Finding a crystal with a wanted maximum zone-centre phonon frequency without LO shift among crystals of three elements

Using PET-OMat-S in UPET, we will calculate the maximum zone-centre phonon frequency without LO shift of 8 crystals of three elements one by one until we find one at 513.1 cm⁻¹, allowing a deviation of 20.0 cm⁻¹. Since the mean nearest-neighbour distance of each candidate was calculated earlier, we can list it right away:

| candidate | mean nearest-neighbour distance (Å) |
|---|---|
| NbW3C4 (Imm2) | 2.2030 |
| ZnCo3N (Pm-3m) | 2.0271 |
| EuPbTe2 (R-3m) | 3.2934 |
| Ta6AlPt (Pm-3) | 2.6662 |
| ZrSnO4 (Cmmm) | 2.1020 |
| NbMoN (P3m1) | 2.1311 |
| Cd2SnS3 (P-3m1) | 2.7921 |
| NbCoB (P-62m) | 2.2834 |

Earlier results for crystals of three elements show that those with a larger mean nearest-neighbour distance mostly have a lower maximum zone-centre phonon frequency without LO shift. We can use this to guide the choice.

To start, we calculate Ta6AlPt and obtain 283.9 cm⁻¹. That falls short, so the next candidate is NbW3C4, with a smaller mean nearest-neighbour distance of 2.2030 Å. Its result is 752.4 cm⁻¹. That is too high, so next is a crystal with a larger mean nearest-neighbour distance: NbCoB, at 2.2834 Å. It gives 525.0 cm⁻¹. This is the crystal we were looking for, so the search is finished.